Searching crystals that contain lead for a given elastic constant C44

Here the search is over 14 crystals that contain lead for an elastic constant C44 of 40 GPa, allowing 1 GPa. The calculations are done one at a time with SevenNet-0 in SevenNet 0.13.0.

The table below lists the formation energy of each candidate, as known from earlier calculations.

```
candidate,formation energy (eV/atom)
ZrHfPb2O6 (P4/mmm),-2.4945
LaAl2Pb2 (P-3m1),-0.1533
CdPbSe2 (P4/mmm),-0.4919
BaPbS2 (R-3m),-1.3359
ZrPbN2 (R-3m),-0.5723
SnPb3Te3Se (P4/mmm),-0.4341
Ca2PbBr6 (P-3m1),-1.7462
Cd3PbSe4 (R3m),-0.5800
Pb2TeSe (P4/mmm),-0.4843
Pb2TeSe (R-3m),-0.5053
Zr4AlPb (P-6m2),-0.2545
CdPbSeS (R3m),-0.5237
SrPbF4 (R-3m),-3.1460
Sr2RuPbO6 (P4/mmm),-1.6878
```

Earlier results for crystals that contain lead suggest that a higher formation energy usually goes with a lower elastic constant C44, and we use that to guide the choice.

Starting with ZrPbN2, the calculated elastic constant C44 is 32 GPa. The value is below the target. A crystal with a lower formation energy is needed, so I took BaPbS2 (formation energy of -1.3359 eV/atom), and it gives 29 GPa. Against the trend, BaPbS2 ends up further from the target. That means the formation energy does not account for everything. Since the result is too low, I moved to a crystal with a lower formation energy, namely Sr2RuPbO6 (-1.6878 eV/atom), which gives 39 GPa. That is within tolerance, so this crystal is the answer to the search.